**Matching a target band gap within a set of crystals of three elements**

We search 11 crystals of three elements for one with a band gap of 1.61 eV within 0.20 eV, calculating band gap with r2SCAN+D3(BJ)-ATM in the unnamed plane-wave code for one candidate at a time.

For each candidate, the formation energy is available from earlier calculations and is given in the table below.

```json
[
  {"candidate": "SiGeO4 (Cmmm)", "formation energy (eV/atom)": -2.3704},
  {"candidate": "LaGaO3 (R-3c)", "formation energy (eV/atom)": -3.0099},
  {"candidate": "AgInTe2 (I-42d)", "formation energy (eV/atom)": -0.3466},
  {"candidate": "Sc5As4Se (I4/m)", "formation energy (eV/atom)": -1.7328},
  {"candidate": "In4AsP3 (P3m1)", "formation energy (eV/atom)": -0.3580},
  {"candidate": "TiZnO3 (R-3)", "formation energy (eV/atom)": -2.6782},
  {"candidate": "MgZnSe2 (Pmc2_1)", "formation energy (eV/atom)": -1.1347},
  {"candidate": "MgSiP2 (I-42d)", "formation energy (eV/atom)": -0.5251},
  {"candidate": "SbI3Cl8 (P-1)", "formation energy (eV/atom)": -0.6713},
  {"candidate": "Sc3B5N8 (P3m1)", "formation energy (eV/atom)": -0.5064},
  {"candidate": "TaSiC2 (P3m1)", "formation energy (eV/atom)": -0.1091}
]
```

Among crystals of three elements, previous calculations indicate that those with a higher formation energy mostly have a smaller band gap, which is used to select the next candidate.

The first calculation, for LaGaO3, yields 4.52 eV.

The next candidate, MgZnSe2, has a higher formation energy of -1.1347 eV/atom, chosen because the last result was too high. Its result is 2.56 eV.

Assuming a straight line through the last two results, the target lies at a formation energy of about -0.2258 eV/atom. TaSiC2 (-0.1091 eV/atom) is closest and yields 0.00 eV.

A linear estimate in formation energy gives about -0.7541 eV/atom. The best match left is SbI3Cl8 (-0.6713 eV/atom), with 1.43 eV.

This crystal meets the criterion. The search ends after four runs.